Matching a required surface energy within films with (11-20) faces

The search covers 13 films with (11-20) faces. Target: a surface energy of 1.37 J/m², tolerance 0.06 J/m². Each candidate is calculated separately with SevenNet-l3i5+D3(BJ) in SevenNet. Known mean nearest-neighbour distances of the candidates, from earlier calculations, are as follows.

```
candidate         crystal structure   film  mean nearest-neighbour distance (Å)
AlGa2N3(11-20)                 P3m1  6.3 Å                                 1.87
MgCdSeS(11-20)                  R3m  8.4 Å                                 2.46
InCuO2(11-20)              P6_3/mmc  8.3 Å                                 1.91
MgSiO3(11-20)                   R3c  9.7 Å                                 1.74
Li2TaNbO6(11-20)                R-3  7.7 Å                                 1.94
BaAgBi(11-20)              P6_3/mmc  9.8 Å                                 3.04
ZrZnO3(11-20)                   R3c  5.3 Å                                 1.97
CdS(11-20)                 wurtzite  4.2 Å                                 2.47
ZnCd2Te3(11-20)                P3m1  9.2 Å                                 2.70
In2AsP(11-20)                   R3m  6.4 Å                                 2.58
Al2O3(11-20)                    R-3  7.2 Å                                 1.81
ScInCdO4(11-20)                 R3m  5.1 Å                                 2.06
Zn3CdO4(11-20)                 P3m1  6.7 Å                                 1.96
```

Among films with (11-20) faces, mean nearest-neighbour distance and surface energy mostly move in opposite directions in earlier results: a larger mean nearest-neighbour distance goes with a lower surface energy. The search uses this.

Candidate 1: ScInCdO4(11-20). Result: 1.24 J/m². The result is below the target, so the next candidate has a smaller mean nearest-neighbour distance: ZrZnO3(11-20), at 1.97 Å. It gives 1.41 J/m². This crystal is the one sought. The search is complete.